The target is a density of 9.612 g/cm³, with a tolerance of 0.300 g/cm³. The candidates are 10 crystals of space group P3m1 that contain nitrogen. The density comes from PBEsol calculations in CP2K, one crystal at a time. The mean atomic mass of each candidate is already known and listed below.

| candidate | mean atomic mass (u) |
|---|---|
| Zr2MoCN2 | 53.07 |
| AlWN2 | 59.71 |
| CdGeBiN | 102.01 |
| ZrHf3Nb2N6 | 74.71 |
| Ti2MoCN2 | 38.62 |
| Al3P2N | 26.15 |
| AlBN2 | 16.45 |
| Hf2MoCN2 | 82.16 |
| Ru2MoCN2 | 56.35 |
| HfZnN2 | 67.97 |

For crystals of space group P3m1 that contain nitrogen, the mean atomic mass and the density mostly rise together. Earlier results show this. The choice of the next candidate follows it.

First candidate: ZrHf3Nb2N6, with a density of 11.069 g/cm³. The result is above the target. The next candidate should have a lower mean atomic mass. AlWN2, at 59.71 u, gives 8.975 g/cm³. By a straight line through the last two results, the target lies at a mean atomic mass of about 64.27 u. Among those not yet calculated, HfZnN2 is closest, with 67.97 u. Its result is 9.511 g/cm³. That is close enough to 9.612 g/cm³. This crystal is the one looked for.